The question for In5As2P3 (R3m) is at which pressure its lattice parameter c reaches 51.45 Å, within 0.07 Å. We answer it with PET-MAD-S 1.6 calculations in UPET 0.3.1. The setup allows runs at 0, 1.5, 3 and 6 GPa only, and nothing in between.

Our first calculation was done at 0 GPa. It gives 51.88 Å. Our current value was too high. Physics helps here: pressure usually shortens the lattice parameters. That fixes the side of the next setting, 1.5 GPa, and the run there gave 51.49 Å. This result is inside the tolerance, so the search is complete.